The biaxial strain in the (001) plane at which the band gap of CsCaF3 (cubic perovskite) reaches 6.878 eV, within 0.020 eV, is determined from calculations with LDA in VASP. Prior to these calculations, all structures had been relaxed with PBEsol. The settings accessible to the calculations are restricted to -2, -1, 0, +1 and +2 %.

The initial run is performed at -2 % and gives 7.127 eV. A value that was too high was obtained at the extreme setting used first, so that only one side of the range was left to be searched. The calculation with -1 % gave 7.055 eV. Assuming a linear dependence between the last two points, the target would be reached at about +1.5 %. At +1 %, the nearest setting available, 6.869 eV is obtained. This is within the tolerance of the target, 6.878 eV, and the search was ended after three runs.